The task was to identify, among 12 films with (010) faces, a crystal with an electron affinity of 4.074 eV ± 0.090 eV. I calculated candidates one by one using r2SCAN in GPAW 26.7.0.

Earlier calculations provide the band gap for all candidates. I list them here.

| candidate | crystal structure | film | band gap (eV) |
|---|---|---|---|
| ZnCdSeS(010) | Pmc2_1 | 14.1 Å | 1.9 |
| Nb2O5(010) | Pmmn | 19.3 Å | 1.6 |
| TiGeO4(010) | Cmmm | 9.6 Å | 1.2 |
| AlB2N3(010) | Cc | 8.0 Å | 3.0 |
| Na2SeO4(010) | Fddd | 12.9 Å | 4.0 |
| Ta2O5(010) | Pmmn | 13.0 Å | 1.5 |
| ScTaO4(010) | P-1 | 5.1 Å | 3.1 |
| BiSI(010) | Pnma | 4.2 Å | 2.6 |
| CaCl2(010) | Pnnm | 16.2 Å | 5.8 |
| PbSO3(010) | P2_1/m | 5.4 Å | 3.7 |
| MgCd2Te2Se(010) | Cm | 6.7 Å | 2.3 |
| GaAlSb2(010) | Pmc2_1 | 7.5 Å | 1.0 |

Earlier results for films with (010) faces link the two properties: a larger band gap mostly means a smaller electron affinity. I pick the candidate accordingly.

1. My first calculation was for PbSO3(010). It gave 2.636 eV.
2. The result is below the target. Next came MgCd2Te2Se(010), with a smaller band gap of 2.3 eV, which gave 3.540 eV.
3. By a linear estimate from the last two results, the target corresponds to a band gap near 1.5 eV. The closest candidate left is Ta2O5(010), at 1.5 eV. It gave 4.420 eV.
4. From a straight line through the last two results, the target lies at a band gap of about 1.8 eV. The run for ZnCdSeS(010), the nearest remaining candidate at 1.9 eV, gave 4.014 eV.

With this result inside the tolerance, I have found the crystal, after four runs.